Goal: among 14 crystals that contain iridium, find one with a maximum zone-centre phonon frequency without LO shift of 573.2 cm⁻¹ within 20.0 cm⁻¹. Each candidate is calculated in turn with SevenNet-0 using SevenNet 0.13.0.

Known values of the mean nearest-neighbour distance, from earlier calculations, for each candidate:

\begin{tabular}{lrr}
\hline
candidate & structure & mean nearest-neighbour distance (Å) \\
\hline
Al4NiPtIr2 & Pm & 2.54 \\
CoPtIr2Si4 & Pm & 2.37 \\
Al3CoIr2 & C2/m & 2.53 \\
Al5Ni3CuIr & P4mm & 2.52 \\
Ni3Ir & R-3m & 2.51 \\
NbAlCoIr & P4mm & 2.54 \\
Ir4Si3Ge & R3 & 2.48 \\
Al4Ni2IrRu & R-3m & 2.54 \\
Ir2SiGe & Heusler & 2.65 \\
Ti2Al3IrRu4 & P4mm & 2.61 \\
Al6Cu4IrRu & P2/m & 2.49 \\
IrSb3 & Im-3 & 2.65 \\
CrIrBi2O6 & P4mm & 2.10 \\
NbVIr2O8 & Pmmm & 2.00 \\
\hline
\end{tabular}

The choice is guided by earlier results for crystals that contain iridium: where the mean nearest-neighbour distance is larger, the maximum zone-centre phonon frequency without LO shift is mostly lower. The first candidate is NbVIr2O8, and its maximum zone-centre phonon frequency without LO shift comes out as 694.5 cm⁻¹. Since the result exceeds the target, CrIrBi2O6 follows, with a larger mean nearest-neighbour distance of 2.10 Å, and yields 573.2 cm⁻¹. The search ends here, after two runs: this crystal meets the target, 573.2 cm⁻¹.